# Pressure needed for a given elastic constant C44 in Au2Bi (cubic Laves)

This entry records a search for the pressure at which Au2Bi (cubic Laves) attains an elastic constant C44 of 42.7 GPa to within 0.5 GPa, using PBEsol in VASP. For this question the available runs cover 0, 2, 4 and 6 GPa only.

A first calculation at 0 GPa returns 32.9 GPa.

The opening run sat at the end of the available range and fell short of the target. Only one direction is left to try, so 2 GPa follows, with a result of 36.3 GPa.

A linear estimate from the last two results puts the target near 5.8 GPa, so the next run is at 6 GPa, the closest setting available, and gives 42.9 GPa.

The value is close enough to the target of 42.7 GPa, which ends the search after three runs.